Task: find the biaxial strain in the (001) plane that gave MoP2 (C2/m) a density of states near the Fermi level of 0.34 states/eV per atom, to within 0.01 states/eV per atom. The calculations were done with PBE in VASP. Only -1.5, 0, +1.5 and +3 % were open to calculation, so the answer had to be chosen from among these values.

Starting at 0 %, we found 0.25 states/eV per atom. The value was too low. Since one run could not tell us the direction, we tried +1.5 % next and obtained 0.28 states/eV per atom. Moving the right way but not far enough, we took a further step to +3 %. It gave 0.33 states/eV per atom. This was within the tolerance of the target, and the search ended after three runs.